We're looking among 9 crystals that contain aluminium for one with a band gap of 1.683 eV, give or take 0.050 eV. Each candidate is calculated with PBEsol+D3 in PySCF, one after the other. Just so it's clear, the relaxation of the structures was done earlier, with r2SCAN. What we already know for every candidate is the mean atomic mass, listed here.

| candidate | mean atomic mass (u) |
|---|---|
| AlP (P4_2/mnm) | 29 |
| Al2Se3 (Cc) | 58 |
| Al3InAs2P2 (Pmm2) | 51 |
| AlN (P4_2/mnm) | 20 |
| AlInSbP (Pmm2) | 74 |
| AlS (Pnnm) | 30 |
| AlCuTe2 (I-42d) | 86 |
| AlGaCu2Te4 (I-4) | 92 |
| AlSb (P4_2/mnm) | 74 |

So for crystals that contain aluminium, the earlier results suggest a rule: when the mean atomic mass is higher, the band gap is mostly smaller. We use that to pick candidates.

So we try AlInSbP first, and the band gap is 0.189 eV. We're under the target, so the next candidate should have a lower mean atomic mass. AlS has 30 u, and it comes out at 1.681 eV. So this crystal is the match, and the search ends after two runs.